### Selecting from films that contain strontium on the basis of ionisation energy

Which of 11 films that contain strontium has an ionisation energy of 4.32 eV, within 0.20 eV? The ionisation energy is calculated with HISS in the unnamed plane-wave code for one candidate at a time. Structural relaxation preceded these calculations and was done with HSE06.

The band gap of each candidate is known from earlier calculations and is listed below.

| candidate | crystal structure | film | band gap (eV) |
|---|---|---|---|
| SrCa4O5(010) | C2/m | 6.8 Å | 3.9 |
| SrTa2O6(11-20) | P-31m | 7.9 Å | 6.7 |
| Sr2TiO4(100) | I4/mmm | 9.7 Å | 4.0 |
| SrB2C2(101) | I4/mcm | 8.9 Å | 1.4 |
| SrS3(100) | Aea2 | 13.5 Å | 2.7 |
| SrGeF6(001) | Fm-3m | 12.6 Å | 9.4 |
| Sr2MgSb2(100) | Cmc2_1 | 4.7 Å | 1.1 |
| Sr2ZnAsP(110) | Cmc2_1 | 12.2 Å | 1.4 |
| SrAlGaSe4(100) | P4/nbm | 3.8 Å | 3.7 |
| Sr2SnO4(110) | Cmce | 13.0 Å | 4.8 |
| SrMg2As2(10-11) | P-3m1 | 16.9 Å | 2.3 |

The choice is guided by earlier results for films that contain strontium: in these, a larger band gap mostly comes with a higher ionisation energy.

The first candidate is SrAlGaSe4(100), and its ionisation energy comes out as 6.67 eV. That is too high, so a crystal with a smaller band gap comes next: SrB2C2(101), whose band gap is 1.4 eV. It gives 4.18 eV. The crystal thus meets the target within the tolerance, and the search ended.